Selecting from crystals of space group I4mm by effective electron mass

We seek, among 13 crystals of space group I4mm, one with an effective electron mass of 0.20 mₑ (tolerance 0.04 mₑ). Candidates are calculated one by one with mBJ in VASP 6.6.1. The geometries used here come from relaxations with PBE. Earlier calculations give the minimum direct gap of each candidate, listed below.

\begin{tabular}{lr}
\hline
candidate & minimum direct gap (eV) \\
\hline
Lu2AlGa2N5 & 2.01 \\
LaMgAlO4 & 3.96 \\
KLi2AuO2 & 4.38 \\
LaYMgO4 & 4.24 \\
YInBN3 & 0.79 \\
LaMgScO4 & 4.10 \\
LaLuMgO4 & 4.40 \\
ZrTiGe2O6 & 3.33 \\
TaSbO5 & 3.36 \\
YAlInN3 & 1.80 \\
CaYGaO4 & 5.52 \\
CaYScO4 & 4.89 \\
YGaInN3 & 1.28 \\
\hline
\end{tabular}

For crystals of space group I4mm, earlier results show the effective electron mass is mostly larger where the minimum direct gap is larger. That points the way.

1. The first candidate is YGaInN3. Its effective electron mass comes out at 0.13 mₑ.
2. Too low, so YAlInN3 is tried next, with its larger minimum direct gap of 1.80 eV. Result: 0.19 mₑ.

Result: YAlInN3 gives 0.19 mₑ, which meets the target. Two runs were needed in all.